To find which of 14 crystals of four elements has a band gap within 0.070 eV of 2.595 eV, I calculated the candidates in turn with HSE06@PBE, using GPAW 26.7.0. The atomic positions and cells were taken from a prior rVV10 relaxation. The mean atomic mass is already known for every candidate, and I list it below.

```
candidate           mean atomic mass (u)
ZnGeSn2O4 (P4/nmm)                  54.9
PdPtSe4O10 (P-1)                    48.6
ZnGeSn2O4 (Pm)                      54.9
GeSnSb4S8 (C2/m)                    66.8
NbSn2BiO6 (Pmm2)                    63.5
Pt2Sn2Se5S3 (Pm)                    93.2
Ge4Te2SeS (Pm)                      82.1
Ca2NbBiO6 (Pmm2)                    47.8
LaNbPb2O6 (Pmm2)                    74.2
SnPbTeSe (R3m)                     133.1
HfZnGe2O5 (P3m1)                    52.1
ZnPbTeSe (R3m)                     119.8
Ge7SnSe7S (Pm)                      75.7
GaAsP2Se6 (R3)                      68.0
```

From what we already know about crystals of four elements, a smaller band gap usually comes with a higher mean atomic mass. That guided the next pick.

I started with HfZnGe2O5, whose band gap came out at 2.049 eV.

Too low. Next I took Ca2NbBiO6, whose mean atomic mass is lower (47.8 u), and got 2.566 eV.

So this is the crystal I was looking for, and I stopped after two runs.